The maximum atomic spin moment was to come to 3.094 μB, within 0.100 μB, for one of 13 crystals that contain silver. The candidates were calculated singly with PBEsol in GPAW.

The table below lists the density of states near the Fermi level of each candidate, taken from earlier calculations.

```
candidate   structure  DOS within 0.2 eV of the Fermi level (states/eV per atom)
MnAgPtGe        F-43m                                                        0.4
MnAg3            Cmmm                                                        0.5
CoAgIr           Imm2                                                        0.9
CoAg        CsCl type                                                        1.1
Co2Ag          I4/mcm                                                        1.0
CoAg3            Cmmm                                                        0.8
CuAgRhRu        F-43m                                                        1.5
Co4AgPdSn2        R3m                                                        1.3
NiAgRh6         P-6m2                                                        1.6
MnFeAgGe        F-43m                                                        0.6
CoCuAg           Imm2                                                        1.4
FeAg        CsCl type                                                        1.2
Co4Ag              C2                                                        1.0
```

The choice was guided by earlier results for crystals that contain silver, in which a higher density of states near the Fermi level mostly went with a smaller maximum atomic spin moment.

1. The search began with CoAg, which gave 1.662 μB.
2. Being too low, the result pointed to a lower density of states near the Fermi level. MnFeAgGe (0.6 states/eV per atom) was calculated next and gave 3.133 μB.

This one fell within the tolerance and was taken as the result of the search for 3.094 μB.